**Finding a crystal with a chosen effective hole mass among crystals that contain zinc**

The question in this section is which of 11 crystals that contain zinc has an effective hole mass of 0.292 mₑ, to within 0.010 mₑ. The effective hole mass was calculated one candidate at a time with HSE06 in VASP 6.6.1.

For each of the candidates, the band gap is known from previous calculations. These values are given below.

```
candidate	band gap (eV)
Zn2AlAgSe4 (I-42m)	2.2
MgZnSe2 (Pmc2_1)	2.9
ZnGeN2 (R-3m)	2.1
ZnSnAs2 (I-42d)	0.7
ZnSiAsP (P-4)	1.9
ZnBeTeSe (I-4m2)	2.5
CsZnP (P-6m2)	1.5
Mg2ZnCdTe4 (Cm)	2.3
ZnSiSbAs (I2_12_12_1)	1.1
Zn4Si3SnP8 (C2)	2.0
ZnAlPSe (R3m)	2.9
```

Previous results indicate that, for crystals that contain zinc, those with a larger band gap tend to have a larger effective hole mass as well. I used this to select the candidates.

The calculation for CsZnP, the first candidate, gives 0.268 mₑ. As this is too low, a crystal with a larger band gap was needed, and ZnSiAsP, at 1.9 eV, gives 0.288 mₑ. This is within the tolerance, so this crystal is the one that was being looked for.